Mg3Sb2 (P-3m1): transverse strain against strain along [11-20] under uniaxial stress

Exercise: at which strain along [11-20] under uniaxial stress does the transverse strain of Mg3Sb2 (P-3m1) reach 0.321 %, within 0.070 %? We answer this with MACE-MPA-0 calculations in MACE. Consider only -2, -1, +1 and +2 %, since runs at any other setting are not possible here.

A first calculation at -2 % gives 0.675 %.

With the value too high, the next setting is chosen on the side indicated by the fact that a crystal that is stretched in one direction usually shrinks across it. This is +1 %, and the result is -0.335 %.

The line through the two most recent results meets the target at roughly -0.9 %. Rounded to an available setting, this is -1 %, giving 0.335 %.

The result is within the tolerance of the target value, so no further run is needed. The search took three runs.

The runs described above are listed below in the order in which they were made.

```
strain (%)  transverse strain (%)
-2                          0.675
1                          -0.335
-1                          0.335
```